Target: a density of 7.0 g/cm³ ± 0.1 g/cm³ for MoTe4Br (P-1). Setting varied: pressure. Method: r2SCAN+rVV10, run in VASP 6.6.1. Only the settings 0, 1, 2 and 4 GPa are available for runs.

Starting at 1 GPa, the result is 6.4 g/cm³. So far the value is too low, and pressure raises the density. Hence the next run uses 2 GPa. Result: 6.7 g/cm³. Not far enough yet. At 4 GPa, further in the same direction, the result is 7.0 g/cm³. This matches the target of 7.0 g/cm³ within the tolerance, so the search ends after three runs.